Search for the biaxial strain in the (11-20) plane that gives ScInN2 (R-3m) a target band gap

The question is at which biaxial strain in the (11-20) plane the band gap of ScInN2 (R-3m) reaches 1.44 eV, within 0.02 eV. Calculations with PBEsol in VASP answer it. Calculations can be performed at 0, +1, +2 and +3 % and at no other setting.

Run 1: 0 %. Result: 1.82 eV. The first run used a setting at one end of the range. Its result was too high. Only settings on one side now remain. The next run uses +1 %. It gives 1.70 eV. Drawing a straight line through the last two runs puts the target at about +3.2 %. The run is made at +3 %, as close as possible. It gives 1.44 eV. This value is within the tolerance around the target of 1.44 eV. The search is complete after three runs.

The following table gives every run described so far. The rows follow the order in which the runs were made.

\begin{tabular}{lr}
\hline
strain (\%) & band gap (eV) \\
\hline
0 & 1.82 \\
1 & 1.70 \\
3 & 1.44 \\
\hline
\end{tabular}